r2SCAN calculations in the unnamed plane-wave code are used to find at which pressure the lattice parameter a of Al2Au (antifluorite) equals 6.0145 Å, within 0.0070 Å. Calculations can be carried out only at the following settings: 0, 2.5, 5, 7.5 and 10 GPa.

The search starts at 7.5 GPa, which gives 5.8997 Å. Because pressure usually shortens the lattice parameters, a value that is too low indicates which side to search next. The choice is 2.5 GPa, giving 5.9699 Å.

Using a straight line through the last two runs, the estimate is about -0.7 GPa. The nearest setting, 0 GPa, yields 6.0102 Å. This is within the tolerance of the target, and the search ends.